The question was at which biaxial strain in the (001) plane the volume per atom of Si3Sn7 (Imm2) comes to 23.874 Å³, within 0.040 Å³. We answered it with PET-OMAD-S calculations in UPET 0.3.1. No setting other than -2, -1, 0, +1 and +2 % is accessible to the calculations.

At +2 %, the first calculation gave 24.250 Å³.

So far the result is too high. It is known that stretching a crystal usually gives it more volume. The search therefore moves to +1 %. There the value is 24.053 Å³.

From the last two runs, a linear estimate puts the target at about +0.1 %. The run at the nearest setting, 0 %, yielded 23.878 Å³.

This meets the tolerance. In total, the search required three runs.